Going through crystals of two elements to hit a chosen minimum direct gap

The question is which of 11 crystals of two elements reaches a minimum direct gap of 5.644 eV, give or take 0.200 eV. Each candidate gets its own HSE06 calculation in the unnamed code. Before any of this, the crystal structures were relaxed using PBEsol. What we do know up front is the mean atomic mass of every candidate:

```
candidate    structure  mean atomic mass (u)
Si7Sn               Cm                  39.4
SnO2              Pbcn                  50.2
WO3             P6/mmm                  58.0
Al2O3             R-3c                  20.4
HfO2            rutile                  70.2
Y2Se3            P-3m1                  82.9
MgTe3          P-42_1m                 101.8
Sr3As2           P-3m1                  82.5
SiC           wurtzite                  20.0
SiGe       zinc blende                  50.4
AlN           wurtzite                  20.5
```

Earlier results for crystals of two elements show that those with a higher mean atomic mass mostly have a smaller minimum direct gap. We can use that to guide the choice.

1. The first candidate is Sr3As2, which gives 1.393 eV.
2. This is too low. A crystal with a lower mean atomic mass is next. This is Al2O3, with a mean atomic mass of 20.4 u. It gives 7.987 eV.
3. A straight line through the last two results puts the target at a mean atomic mass of about 42.5 u. The closest remaining candidate is Si7Sn, at 39.4 u, and it gives 1.048 eV.
4. A linear estimate from the last two runs points to a mean atomic mass of around 26.8 u. So next is AlN, at 20.5 u, and the result is 5.537 eV.

That matches the target of 5.644 eV within the tolerance, so this crystal is the one we wanted.